Screening crystals that contain aluminium for a target band gap

The aim of this numerical experiment is to find, among 13 crystals that contain aluminium, one whose band gap is 1.2 eV within 0.1 eV. The band gap is calculated with PBE in VASP 6.6.1, one candidate at a time.

Already available for every candidate is the mean atomic mass, listed in the following table.

| candidate | structure | mean atomic mass (u) |
|---|---|---|
| Al2GeSnO6 | R3 | 34.13 |
| AlNiCuIr | R3m | 85.36 |
| Al2Ga2SiO8 | C2/m | 26.88 |
| YAl3Te4 | I422 | 85.03 |
| SrAl2Ga2 | Imm2 | 56.21 |
| Sc3AlN4 | Pm | 27.23 |
| VAlO4 | Cmmm | 23.65 |
| TiNbAl2Co4 | P4/mmm | 53.81 |
| AlGaO3 | R3 | 28.94 |
| Al3CuPtRh | P4mm | 73.75 |
| LaAlSi2O7 | C2/m | 30.37 |
| AlNi4Si | P-6m2 | 48.31 |
| LuAl2BiO6 | R32 | 53.39 |

In earlier results for crystals that contain aluminium, those with a higher mean atomic mass have mostly shown a smaller band gap, and the selection of candidates relies on this. We begin with Al2Ga2SiO8, and the calculation gives 3.2 eV. The result is above the target, so we continue with TiNbAl2Co4, a candidate with a higher mean atomic mass (53.81 u), and obtain 0.0 eV. From the last two results on a straight line, the target lies at about 43.71 u in mean atomic mass. The run on AlNi4Si (48.31 u) gives 0.0 eV. This is too low, so the next candidate should have a lower mean atomic mass. We choose Al2GeSnO6, whose mean atomic mass is 34.13 u, and obtain 1.1 eV. The calculation for Al2GeSnO6 gives 1.1 eV, which is within the tolerance, so the search is complete after four runs.